### LaCoO3 (R-3c): adjusting biaxial strain in the (0001) plane to reach a given mean nearest-neighbour distance

We looked for the biaxial strain in the (0001) plane that brings the mean nearest-neighbour distance of LaCoO3 (R-3c) to 2.0341 Å (tolerance 0.0010 Å), calculating with r2SCAN in VASP 6.6.1. We can carry out calculations at -1, -0.5, 0, +0.5 and +1 %, and at no other settings.

At +0.5 % the result is 2.0288 Å. So far the result is too low, and stretching a crystal usually moves its atoms apart. That points to +1 %, which gives 2.0342 Å. Close enough to 2.0341 Å, so the search is complete. Between the runs, an exact 2.0341 Å corresponds to roughly +0.991 %.